Tuning the band gap of Na2S (P6_3/mmc) by pressure

Goal: a band gap of 2.84 eV for Na2S (P6_3/mmc), within 0.04 eV, by choice of pressure. The runs are done with HSE06@PBE in GPAW. These calculations start from structures relaxed with PBE. The calculations can be set up for the following settings and no others: 0, 2, 4 and 8 GPa.

Starting at 0 GPa gives 2.65 eV. The first result, taken at an end of the range, was too low. This leaves only one direction open. Running with 2 GPa gives 2.85 eV. This meets the target of 2.84 eV within the tolerance, and the search stops. Interpolated between the runs, 2.84 eV corresponds to about 1.90 GPa.